Among 11 crystals of space group R3m that contain sulfur, one is sought whose maximum zone-centre phonon frequency without LO shift equals 293 cm⁻¹ within 7 cm⁻¹. Each candidate is calculated in turn with PET-OMat-S in UPET. The table below lists the mean nearest-neighbour distance of each candidate, taken from earlier calculations.

```
candidate   mean nearest-neighbour distance (Å)
V4SeS7                                    2.325
Cd5Hg2TeS6                                2.593
KVS2                                      2.632
MgCd3HgS5                                 2.541
MgBe3Se2S2                                2.191
Mg2Zn5CdS8                                2.384
Sc2Ni2SnS                                 2.481
Sn4PbTe2S3                                3.007
Cd5Hg3SeS7                                2.585
NaSbSeS                                   2.855
MgHg3SeS3                                 2.564
```

For crystals of space group R3m that contain sulfur, earlier results show a general trend: where the mean nearest-neighbour distance is larger, the maximum zone-centre phonon frequency without LO shift is mostly lower. This trend guides the choice. Starting with Sn4PbTe2S3, the search obtains a maximum zone-centre phonon frequency without LO shift of 208 cm⁻¹. The result lies below the target, so the search turns to KVS2, whose mean nearest-neighbour distance of 2.632 Å is smaller. Its calculated value is 293 cm⁻¹. This is close enough to the target of 293 cm⁻¹, and the search among the crystals ends here.